# Choice of the pressure for a prescribed density of SiPbP2 (R3m)

We determine the pressure at which the density of SiPbP2 (R3m) reaches 4.865 g/cm³ within 0.050 g/cm³, using rVV10 calculations in Quantum ESPRESSO. Calculations are available only at the following settings: 0, 2, 4 and 8 GPa.

Starting at 0 GPa, the calculation returns 4.619 g/cm³. It is known that pressure raises the density. As the value so far is too low, the search moves to 4 GPa, which gives 5.115 g/cm³. A linear fit to the two most recent results places the target near 2.0 GPa. At 2 GPa, the nearest setting available, the result is 4.881 g/cm³. This meets the target of 4.865 g/cm³ within tolerance, and the search stops.